# The density across crystals of space group P3m1: a search for a set value

Which of 14 crystals of space group P3m1 has a density of 5.52 g/cm³, within 0.20 g/cm³, is determined by calculating the density of one candidate at a time with LDA in VASP.

For each candidate, the mean atomic mass is known in advance. The values are as follows.

| candidate | mean atomic mass (u) |
|---|---|
| CrMoN2 | 43.99 |
| Ga5InSbAs5 | 79.98 |
| ZnHgSe2 | 105.98 |
| AlInP2 | 50.94 |
| Si3Pb3C2 | 91.23 |
| Hf2TeSeS2 | 104.61 |
| ReWSeS3 | 90.87 |
| MoSi3C4 | 28.53 |
| MgCu3O4 | 34.87 |
| Al3CoCu | 40.69 |
| SiSn | 73.40 |
| Al6SbAs3N2 | 44.70 |
| MoSnSeS3 | 64.97 |
| YGaBiN3 | 68.27 |

Among crystals of space group P3m1, a higher mean atomic mass has in earlier results mostly gone with a higher density, and the choice is made accordingly.

Starting with Al3CoCu, the calculated density is 5.01 g/cm³. Since the value falls short of the target, the search moves to a higher mean atomic mass and takes AlInP2 (50.94 u). Its result is 3.78 g/cm³. The value for AlInP2 runs counter to the rule of thumb and moves away from the target. Factors other than the mean atomic mass evidently contribute, and further candidates are examined. As the result lies below the target, Ga5InSbAs5 is chosen next for its higher mean atomic mass of 79.98 u. It yields 5.55 g/cm³. The value is within the tolerance of the target, so this is the crystal that was looked for, and three runs were needed.